For TiMoS3 (P2_1/m), the question is which biaxial strain in the (001) plane yields a volume per atom of 15.6 Å³, within 0.1 Å³. The answer is sought through PBEsol calculations performed with Quantum ESPRESSO 7.5. Results can be obtained at -2.25, -1.5, -0.75 and 0 %. Intermediate or additional settings are not available.

The run at 0 % returns 16.1 Å³.

At this stage the result is too high. It is known that stretching a crystal usually gives it more volume. The search therefore moves to -1.5 %, where the value is 15.8 Å³.

From the last two runs, a linear estimate puts the target at approximately -2.50 %. The nearest setting that can be used is -2.25 %, which gives 15.6 Å³.

With this result inside the tolerance, the search stops.